Goal: an electron affinity of 4.45 eV ± 0.06 eV among 10 films that contain aluminium. Candidates are calculated one by one (PBE+D3(BJ), GPAW). The geometries come from an earlier relaxation with PBEsol.

The table lists the band gap of every candidate, as known from earlier calculations.

```json
[
  {"candidate": "Li3AlGa2O6(010)", "crystal structure": "C2/m", "film": "4.3 Å", "band gap (eV)": 2.05},
  {"candidate": "Al2PN(11-20)", "crystal structure": "R3m", "film": "3.4 Å", "band gap (eV)": 2.79},
  {"candidate": "GaAlN2(11-20)", "crystal structure": "P3m1", "film": "7.9 Å", "band gap (eV)": 2.22},
  {"candidate": "AlInP2(11-20)", "crystal structure": "R3m", "film": "6.0 Å", "band gap (eV)": 0.58},
  {"candidate": "AlGa4InAs2P4(010)", "crystal structure": "Cm", "film": "17.8 Å", "band gap (eV)": 0.82},
  {"candidate": "AlGa2Sb3(100)", "crystal structure": "Imm2", "film": "8.7 Å", "band gap (eV)": 0.64},
  {"candidate": "Al2O3(0001)", "crystal structure": "R-3c", "film": "6.5 Å", "band gap (eV)": 5.13},
  {"candidate": "AlGaInSb3(010)", "crystal structure": "Imm2", "film": "8.9 Å", "band gap (eV)": 0.62},
  {"candidate": "Al3Sb2As(11-20)", "crystal structure": "P3m1", "film": "10.6 Å", "band gap (eV)": 0.55},
  {"candidate": "Al3GaP4(010)", "crystal structure": "Cm", "film": "5.8 Å", "band gap (eV)": 1.24}
]
```

Earlier results for films that contain aluminium show that those with a larger band gap mostly have a smaller electron affinity. This guides the choice.

AlGaInSb3(010) comes first and yields 3.99 eV. Too low. Next is Al3Sb2As(11-20), whose band gap is smaller (0.55 eV). Result: 4.40 eV. This is the crystal sought. The search took two runs.